Which crystal has a surface energy of 1.282 J/m², within 0.090 J/m²? There are 12 films that contain tungsten to choose from. We calculate the surface energy for one at a time, with r2SCAN in the unnamed plane-wave code. We already know the mean nearest-neighbour distance of every candidate from earlier calculations. The values are as follows.

| candidate | crystal structure | film | mean nearest-neighbour distance (Å) |
|---|---|---|---|
| WO3(11-20) | P6/mmm | 12.4 Å | 1.8955 |
| WMoC(001) | P2_12_12 | 18.1 Å | 2.0861 |
| VWN2(100) | Imm2 | 8.4 Å | 2.0500 |
| Ta3WMo2(101) | P4/mmm | 12.1 Å | 2.7116 |
| W2MoSi6(100) | C2/m | 3.9 Å | 2.4261 |
| TaWSi4(010) | Cmmm | 15.9 Å | 2.5708 |
| Nb2VWO8(010) | Cmm2 | 3.4 Å | 1.9381 |
| NbWO4(010) | Cmmm | 3.5 Å | 1.9556 |
| Ir3W(10-11) | P6_3/mmc | 6.4 Å | 2.6127 |
| V3Al2WC2(11-20) | P3m1 | 7.3 Å | 2.1408 |
| TiWO5(100) | Pmn2_1 | 3.8 Å | 1.7712 |
| Al5W(10-10) | P6_322 | 4.3 Å | 2.6097 |

Earlier results for films that contain tungsten show that those with a larger mean nearest-neighbour distance mostly have a higher surface energy. We use this to choose the next candidate.

Start with Ir3W(10-11). Its surface energy is 3.429 J/m².

The result lies above the target. So we turn to WO3(11-20), which has a smaller mean nearest-neighbour distance of 1.8955 Å. Its value is 1.261 J/m².

This crystal meets the target of 1.282 J/m². We stop after two runs.